## A search for a target lattice parameter c of Al2Ga2InAs5 (Cm) by adjusting the share of As replaced by P

For Al2Ga2InAs5 (Cm), the share of As replaced by P is varied until the lattice parameter c reaches 9.70 Å within 0.02 Å, with each run calculated by PBE in Quantum ESPRESSO. The choice is limited to 0, 20, 60, 80 and 100 %, because runs were possible only at these settings.

The first run, at 80 %, gives 9.76 Å. This lies above the target. To find out which way to go, a second run is made at 20 %, and it gives 10.01 Å. A straight line through the last two runs reaches the target at about 94 %. The nearest available setting is 100 %, which gives 9.69 Å. The difference from the target is within the tolerance, and the search was complete after three runs.

The complete set of runs, in the order in which they were made, is shown in the table below.

```json
[
  {"share replaced (%)": 80, "c (Å)": 9.76},
  {"share replaced (%)": 20, "c (Å)": 10.01},
  {"share replaced (%)": 100, "c (Å)": 9.69}
]
```